Problem: which of 15 crystals that contain iron has a mean nearest-neighbour distance of 2.600 Å within 0.030 Å? The mean nearest-neighbour distance is calculated one candidate at a time with PBE in VASP 6.6.1. Values of mean atomic mass, already known for all candidates, are as follows.

```
candidate             mean atomic mass (u)
Ba4Nb2AlFeO12 (Amm2)                    50
TiFeO3 (R3m)                            30
Fe3Ni2IrB6 (Amm2)                       45
FeAs (NiAs type)                        65
ZnFeNiAg (Pmm2)                         72
CrFeAs4 (P2/m)                          68
FeNi2Ir (Pmm2)                          91
MnFe2Ni7Ru2 (Pmmm)                      65
KFeS2 (C2/c)                            40
Li4FeCo3O8 (R-3m)                       24
Fe3BiO8 (R-3m)                          42
Fe2Co3Ni3 (R-3m)                        58
Fe5Pd3Pt2 (R-3m)                        99
FeCo2Pt (Cm)                            92
NaFeO2 (C2/m)                           28
```

For crystals that contain iron, earlier results indicate that the mean nearest-neighbour distance is mostly larger where the mean atomic mass is higher. The search uses this as a guide.

Calculation begins with FeCo2Pt, which gives 2.537 Å. Since the value lies below the target, Fe5Pd3Pt2 is chosen for its higher mean atomic mass of 99 u. It yields 2.570 Å. This is the crystal sought. The search is complete after two runs.